Here the task is to tune the strain along [0001] under uniaxial stress until the c-axis Drude plasma energy of NiAs (NiAs type) is 6.599 eV, within 0.006 eV. The runs are done with PBEsol in the unnamed code. The available runs cover -1.5, -0.75, 0, +0.75 and +1.5 %, and no other settings.

We start at 0 % and get 6.617 eV. This value is above the target. With only one point, the direction is not yet clear, so we try +1.5 % next and get 6.678 eV.

A straight line through the last two runs reaches the target at about -0.44 %. The nearest available setting is -0.75 %, which gives 6.585 eV. Between -0.75 % and 0 % there is no other setting to try, and the target of 6.599 eV falls between their results. Neither result is within the tolerance. We report -0.75 % as the closest, with 6.585 eV, and note that a straight line between the two results crosses 6.599 eV at about -0.42 %.

The table gives the complete set of runs described above, from first to last.

```
strain (%)  c-axis Drude plasma energy (eV)
0                                     6.617
1.5                                   6.678
-0.75                                 6.585
```